Search over strain along [100] under uniaxial stress for a target transverse strain in ZrSnPb2O6 (Pmm2)

Which strain along [100] under uniaxial stress gives ZrSnPb2O6 (Pmm2) a transverse strain of 0.5 %, within 0.1 %? Runs with PBE in CP2K 2026.2 are used to find it. Runs are available only at -1.5, -0.75, +0.75 and +1.5 %.

The first setting is +0.75 %. It gives -0.2 %. The last result was too low. The next setting was chosen on the side indicated by a known effect. That effect is that a crystal that is stretched in one direction usually shrinks across it. With -0.75 %, the value is 0.2 %. The last two runs, joined by a straight line, point to about -1.87 %. The next run is at -1.5 %, the nearest setting. It gives 0.5 %. No further runs are needed. The tolerance is met.